The task is to find, among 11 crystals of space group P4/mmm that contain nitrogen, a crystal whose elastic constant C33 is 382 GPa, within 20 GPa. Each candidate is calculated in turn with PET-OMat-S as implemented in UPET.

For each candidate, the formation energy from earlier calculations is given in the table below.

| candidate | formation energy (eV/atom) |
|---|---|
| Mn6Ni2CN | -0.1078 |
| CeHfN2 | -1.5529 |
| YGaN2 | -0.6970 |
| ZrTiN2 | -1.7309 |
| HfRuN2 | -0.6665 |
| YInN2 | -0.7386 |
| Mn6Co2CN | -0.0764 |
| Co2Cu2N | 0.3585 |
| ScInN2 | -0.7937 |
| TiTaNb2N4 | -1.1192 |
| LaInN2 | -0.4467 |

Among crystals of space group P4/mmm that contain nitrogen, a higher formation energy has mostly gone together with a lower elastic constant C33 in earlier results, and the choice of candidates is guided by this.

For ScInN2, the first candidate, the elastic constant C33 comes out as 272 GPa.

The result lies below the target. Moving to a lower formation energy, we calculate CeHfN2 (formation energy -1.5529 eV/atom) and find 388 GPa.

This crystal is therefore the one that was sought, and the search ends after two runs.